Of 11 crystals of space group C2/m, we looked for one with a mean nearest-neighbour distance of 2.6278 Å to within 0.0200 Å, calculating the mean nearest-neighbour distance with PET-OMat-S in UPET for one candidate at a time.

Each candidate's mean atomic mass, known beforehand, is listed here.

| candidate | mean atomic mass (u) |
|---|---|
| Ta2Nb5C7 | 65.04 |
| Y2Sc2InN5 | 45.26 |
| Sc5AlN6 | 27.98 |
| ScAlN2 | 24.99 |
| ZrHf6N7 | 90.02 |
| KPS3 | 33.25 |
| Ta4NbVC4 | 91.57 |
| Na2Cu2TeO6 | 36.06 |
| Ti2Ta4NbVB8 | 65.62 |
| ZrPtSn2Se8 | 96.29 |
| Pt6WMo2 | 171.80 |

Earlier results for crystals of space group C2/m showed that those with a higher mean atomic mass mostly had a larger mean nearest-neighbour distance, and this guided the choice. First, Ta4NbVC4 was calculated and gave 2.1603 Å. This was too low, so the next candidate had a higher mean atomic mass: Pt6WMo2, at 171.80 u. It gave 2.7509 Å. The result was above the target, so ZrPtSn2Se8 came next, at a lower mean atomic mass of 96.29 u. It gave 2.6224 Å. That matched the target of 2.6278 Å, so the search stopped after three runs.